Searching crystals of three elements for a chosen effective hole mass

Among 11 crystals of three elements, one was sought with an effective hole mass of 1.02 mₑ, within 0.06 mₑ. The PBE calculations, run in VASP, took one candidate at a time. For each candidate, the band gap was known from previous calculations. These values are collected in the following table.

| candidate | structure | band gap (eV) |
|---|---|---|
| HfSiO4 | Pmmm | 1.9 |
| LiMnO2 | Pmmn | 1.3 |
| MgSiAs2 | I-42d | 1.3 |
| MgZn4O5 | Cm | 1.1 |
| B6As5N | P31m | 0.9 |
| Ga6P5N | P31m | 0.6 |
| Zr5SiN8 | F-43m | 0.7 |
| Mg2ZrO4 | spinel | 4.5 |
| Zn6SeS5 | P3m1 | 1.5 |
| NaTlI2 | P4/mmm | 2.2 |
| MgCd2S3 | P6_3mc | 1.6 |

For crystals of three elements, earlier results suggested that a larger band gap usually meant a larger effective hole mass, so the search followed that lead.

1. First came Zn6SeS5, and its effective hole mass turned out to be 0.42 mₑ.
2. With the result too low, the next pick was HfSiO4, whose band gap was larger at 1.9 eV. It gave 2.41 mₑ.
3. Joining the last two results with a straight line suggested a band gap near 1.6 eV. MgCd2S3, at 1.6 eV, was the nearest remaining choice and gave 0.47 mₑ.

That was where the search stopped. Both the earlier results and the guiding rule pointed to a band gap between 1.6 eV and 1.9 eV, but none of the remaining candidates sat in that window. MgCd2S3 had come closest, at 0.47 mₑ.